To find which of 12 films that contain antimony has an ionisation energy of 5.34 eV within 0.07 eV, I calculated the candidates one by one with r2SCAN in VASP 6.6.1. Earlier calculations provide the mean nearest-neighbour distance for each candidate, as listed in the following table.

| candidate | crystal structure | film | mean nearest-neighbour distance (Å) |
|---|---|---|---|
| Al5GaSb6(010) | Cm | 19.8 Å | 2.66 |
| Na3Sb(110) | Fm-3m | 8.0 Å | 3.08 |
| CaZn2Sb2(10-11) | P-3m1 | 10.2 Å | 2.74 |
| Ga2In3Sb2As3(11-20) | R3m | 8.6 Å | 2.58 |
| ScNiSb(110) | half-Heusler | 10.7 Å | 2.55 |
| Al4SbAsP2(11-20) | R3m | 8.1 Å | 2.39 |
| NaZnSb(100) | P4/nmm | 4.4 Å | 2.76 |
| InAlSb2(11-20) | R3m | 11.2 Å | 2.71 |
| Al2Ga3SbAs3N3(10-10) | P31m | 15.4 Å | 2.11 |
| GaInSbP(11-20) | P3m1 | 4.2 Å | 2.43 |
| InSb(11-20) | wurtzite | 9.2 Å | 2.82 |
| Al2SbAs(11-20) | R3m | 8.4 Å | 2.49 |

Among films that contain antimony, a larger mean nearest-neighbour distance has mostly gone with a lower ionisation energy in earlier results, and I chose candidates accordingly.

The ionisation energy of Ga2In3Sb2As3(11-20), the first candidate, is 4.98 eV.

Since the result falls short of the target, the next candidate has a smaller mean nearest-neighbour distance. I took Al2SbAs(11-20) (2.49 Å) and obtained 5.32 eV.

The search therefore ends here, with this crystal as the one sought.